Suppose we want the band gap of HfSe3 (P2_1/m) to be 0.550 eV, give or take 0.006 eV. What share of Hf replaced by Zr is needed? Calculations with r2SCAN+D3(BJ), using the unnamed plane-wave code, will tell us. You cannot pick any setting you like, though. A run can be carried out at 0, 25, 50, 75 and 100 % only.

A first run at 50 % returns 0.578 eV. We are above the target, and we cannot tell from one result which way to go. A run at 0 % gives 0.531 eV. If we draw a straight line through the last two results, it meets the target at roughly 20 %. We therefore run at 25 %, the closest available setting, and get 0.561 eV. So no available setting is close enough. The target of 0.550 eV lies between the results of the neighbouring settings 0 % and 25 %, both outside the tolerance. We report 25 % as the closest, with 0.561 eV, and note that a straight line between the two results reaches the target at about 16 %.